A crystal among crystals that contain silicon with the target maximum zone-centre phonon frequency without LO shift

I went looking among 9 crystals that contain silicon for one with a maximum zone-centre phonon frequency without LO shift of 974.72 cm⁻¹ (tolerance 30.00 cm⁻¹), running UPET with PET-OMat-S+D3(BJ) on one candidate after another.

From earlier calculations, the mean nearest-neighbour distance of each candidate is already known:

```
candidate    structure  mean nearest-neighbour distance (Å)
Si6GeSn5          P3m1                                 2.48
Ti3Pt3SiGe2      I-4m2                                 2.54
Si7SnC8            R3m                                 1.89
Si5CN8             I-4                                 1.64
SiO2            P3_121                                 1.62
ZnSiN2            R-3m                                 1.99
SiS2         CdI2 type                                 2.30
Si3C3N8             R3                                 1.44
CaMgSi            Pnma                                 2.82
```

Among crystals that contain silicon, a larger mean nearest-neighbour distance has mostly gone with a lower maximum zone-centre phonon frequency without LO shift in earlier results. I let that steer which candidate to try.

1. For SiO2, my first calculation, I got 1128.98 cm⁻¹.
2. Too high. Next I took Si5CN8, whose mean nearest-neighbour distance is larger (1.64 Å), and got 992.53 cm⁻¹.

So this one fits, and I did not need to look further.